At which biaxial strain in the (0001) plane does the band gap of SrCa2As2 (P-3m1) reach 2.31 eV, within 0.02 eV? This was determined by r2SCANh calculations in VASP 6.6.1. The geometries were taken from an earlier relaxation performed with r2SCAN. Calculations are available only at -2.4, -1.2, 0, +1.2 and +2.4 %.

Starting at 0 %, the calculation returns 2.38 eV. The result lies too high, and one run alone does not indicate the direction of change. A second calculation at -1.2 % yields 2.45 eV.

A straight line through the last two runs reaches the target at about +1.2 %. The nearest available setting, +1.2 %, gives 2.30 eV. This value meets the target within the tolerance, and the search is therefore complete.